# Density of NaMgHBr2 (Pmmm) as a function of pressure, and where it meets the target

At what pressure does the density of NaMgHBr2 (Pmmm) come to 3.37 g/cm³, within 0.01 g/cm³? The runs below, done with PBEsol in Quantum ESPRESSO 7.5, answer this. I should say that runs are possible at 0, 0.5, 1, 1.5 and 2 GPa and at nothing in between.

The first run was at 0 GPa, with a result of 3.32 g/cm³. The value so far is too low. Since pressure raises the density, the next setting belongs on the side that corrects this, so I tried 0.5 GPa, which gives 3.37 g/cm³. This result is close enough to 3.37 g/cm³, so no further runs are needed. The search took two runs in total.